**Crystals of space group Cm: screening by Debye temperature**

Target: a Debye temperature of 239 K ± 10 K, sought among 10 crystals of space group Cm. Each candidate is a separate PBEsol calculation in the unnamed code.

Earlier calculations give the following values of volume per atom for the candidates:

| candidate | volume per atom (Å³) |
|---|---|
| ZnCdO2 | 13.74 |
| AlIn2AsP2 | 24.40 |
| SiGe2Sn3N8 | 11.30 |
| Si2GeSn3N8 | 11.00 |
| AlGaInSb3 | 30.63 |
| In2BAsP2 | 20.64 |
| Li3AlGa2O6 | 10.56 |
| ThZrTiO6 | 13.59 |
| Li3Al2GaO6 | 10.31 |
| GaIn2AsP2 | 24.36 |

Earlier results for crystals of space group Cm show that those with a larger volume per atom mostly have a lower Debye temperature, and this guided the choice of candidates.

1. AlIn2AsP2 is calculated first and gives 317 K.
2. With the result too high, the next choice is AlGaInSb3, which has a larger volume per atom (30.63 Å³). The calculation gives 239 K.

This crystal is therefore the one sought, and the search ends here.